At which strain along [0001] under uniaxial stress does the minimum direct gap of ScAlO3 (R32) come to 4.24 eV, within 0.01 eV? Calculations with PBE in GPAW 26.7.0 answer this. Results are available for -2.4, -1.2, 0, +1.2 and +2.4 %, and nowhere in between.

The first run, at 0 %, gives 4.50 eV. The value is above the target. With only one run, the direction is not yet known, so -2.4 % is tried next and gives 4.24 eV. That result is close enough to 4.24 eV, and the search stops after two runs.